## The mean nearest-neighbour distance of Ti4NbN5 (C2/m) and the biaxial strain in the (010) plane that delivers it

We set out to find which biaxial strain in the (010) plane gives Ti4NbN5 (C2/m) a mean nearest-neighbour distance of 2.1046 Å, within 0.0020 Å, by calculating with PBEsol in VASP. Any answer has to come from a short list, since runs are available at -1, 0, +1 and +2 % and nowhere in between.

A first calculation at 0 % comes out at 2.0921 Å. Because stretching a crystal usually moves its atoms apart, a value that is too low points towards +2 %. Running that setting yields 2.1153 Å.

Drawing a straight line through the two most recent results puts the target near +1.1 %. We run at +1 %, the closest setting on offer, and get 2.1041 Å. That is within the tolerance, so the search stops here.